Among 13 crystals that contain hafnium, we look for a mean nearest-neighbour distance of 2.04 Å, within 0.03 Å. Calculations with TM in VASP test the candidates one after another.

The table lists the known mean atomic mass of each candidate:

\begin{tabular}{lrr}
\hline
candidate & structure & mean atomic mass (u) \\
\hline
HfTiO4 & I4\_1md & 48.4 \\
Hf3C2 & R-3m & 111.9 \\
HfTaSi & P4/nmm & 129.2 \\
HfBe2 & P6/mmm & 65.5 \\
ZrHf3CN3 & Amm2 & 85.1 \\
ZrHf3O8 & Amm2 & 62.9 \\
HfPd3 & Cu3Au type & 124.4 \\
Hf3Ta5N8 & Amm2 & 97.0 \\
Hf3SiO8 & Immm & 57.6 \\
Hf2N2O & I4/mmm & 80.2 \\
Hf2SiSnO8 & Immm & 52.6 \\
Hf2InC & P6\_3/mmc & 121.0 \\
Hf3SnO8 & Immm & 65.2 \\
\hline
\end{tabular}

Earlier results for crystals that contain hafnium show a trend. Those with a higher mean atomic mass mostly have a larger mean nearest-neighbour distance. This guides the choice.

1. First up: HfTaSi, with a mean nearest-neighbour distance of 2.71 Å.
2. The value is above the target. Next is ZrHf3O8, with a lower mean atomic mass of 62.9 u. It gives 2.06 Å.

The result matches 2.04 Å within the tolerance. The search among the crystals stops here.